# How the biaxial strain in the (0001) plane sets the maximum zone-centre phonon frequency without LO shift of NbN (NiAs type)

At which biaxial strain in the (0001) plane does the maximum zone-centre phonon frequency without LO shift of NbN (NiAs type) reach 648.4 cm⁻¹, within 1.0 cm⁻¹? We answer this with PBE calculations in Quantum ESPRESSO. The choice is restricted to the settings -0.8, 0, +0.8 and +1.6 %, since runs are possible at these values only.

The search begins at 0 %, with a result of 639.4 cm⁻¹. The result lies below the target. To learn which way to go, we add a run at −0.8 %, which gives 648.0 cm⁻¹. With the result inside the tolerance around the target of 648.4 cm⁻¹, the search is complete.